## Density of states near the Fermi level of MnAl2Co (P4/mmm) as a function of share of Al replaced by In

The aim is to set the share of Al replaced by In so that MnAl2Co (P4/mmm) reaches a density of states near the Fermi level of 0.909 states/eV per atom, to within 0.010 states/eV per atom. Calculations with PBEsol in FLEUR are used for this. Before these calculations, each crystal structure had been relaxed with PBE. Calculations can be run at 0, 25, 50, 75 and 100 %, and at no other setting.

At 75 %, the starting point, the value is 1.010 states/eV per atom. That is too high. A second point is needed to see the trend. At 100 % the value is 1.028 states/eV per atom. Wrong direction. The next run is at 50 %, on the other side, and gives 0.906 states/eV per atom. This meets the target of 0.909 states/eV per atom. We stop here. If the runs are interpolated, exactly 0.909 states/eV per atom falls at about 50.7 %.